Using LDA in VASP, we searched for the biaxial strain in the (100) plane at which TaSbO5 (Pm) has a mean nearest-neighbour distance of 1.919 Å, within 0.002 Å. Only -1.6, -0.8, 0, +0.8 and +1.6 % are available as settings for the runs.

Starting at 0 %, we obtain 1.913 Å. The current result is too low. Because stretching a crystal usually moves its atoms apart, the search moved to +0.8 %, which gave 1.922 Å. No available setting reaches 1.919 Å within the tolerance. The two neighbouring settings 0 % and +0.8 % give results on either side of it. Of these, +0.8 % is closer, with 1.922 Å. Linear interpolation places the target at about +0.53 %.